# Finding the pressure that gives CuSbI2Cl2 (P3m1) a chosen volume per atom

The aim here is to find the pressure at which the volume per atom of CuSbI2Cl2 (P3m1) reaches 27.527 Å³, to within 0.100 Å³. This was done with calculations using PBE+D3+U in VASP 6.6.1. Because the available runs cover just 0, 1, 2 and 3 GPa, the question can only be answered to the resolution of these settings.

The search began with a run at 0 GPa, giving 28.824 Å³. It is known that pressure lowers the volume per atom. As the result up to this point was too high, this pointed towards 2 GPa, which gave 26.566 Å³.

A straight line through the last two runs reaches the target at about 1.1 GPa. The nearest available setting is 1 GPa, which gives 27.478 Å³. This is within the tolerance, so the search ended here.